Finding a crystal with a wanted minimum optical phonon frequency among crystals that contain zinc

Using PBEsol in Quantum ESPRESSO, we will calculate the minimum optical phonon frequency of 13 crystals that contain zinc one by one until we find one at 126.6 cm⁻¹, allowing a deviation of 5.0 cm⁻¹.

As a starting point, the known mean atomic mass of every candidate is listed in the table below.

| candidate | mean atomic mass (u) |
|---|---|
| MgZn2O3 (I4/mmm) | 33.84 |
| Zn4Te2SeS (P3m1) | 78.47 |
| Zn2CdHgS4 (R3m) | 71.50 |
| CaZn2SeS2 (Imm2) | 52.32 |
| ZnCdTeSe (R3m) | 96.09 |
| CaZnCdSe3 (P3m1) | 75.80 |
| MgZnCd2Se4 (P3m1) | 78.80 |
| NaZnN (half-Heusler) | 34.13 |
| Zn5TeSe2S2 (I-4m2) | 67.66 |
| MgZnO2 (P4mm) | 30.42 |
| KZnAs (P6_3/mmc) | 59.80 |
| ZnO2 (Pa-3) | 32.46 |
| LiZn (Fd-3m) | 36.16 |

For crystals that contain zinc, earlier results show a common pattern: when the mean atomic mass is higher, the minimum optical phonon frequency is mostly lower. Let's use that to pick candidates. The first candidate is ZnCdTeSe, and its minimum optical phonon frequency comes out as 34.0 cm⁻¹. Because the result is too low, we choose KZnAs, whose mean atomic mass of 59.80 u is lower. Its result is 46.9 cm⁻¹. This is too low, so a crystal with a lower mean atomic mass is taken next: ZnO2, with 32.46 u. It gives 126.9 cm⁻¹. Here we have found the crystal we wanted, after three runs.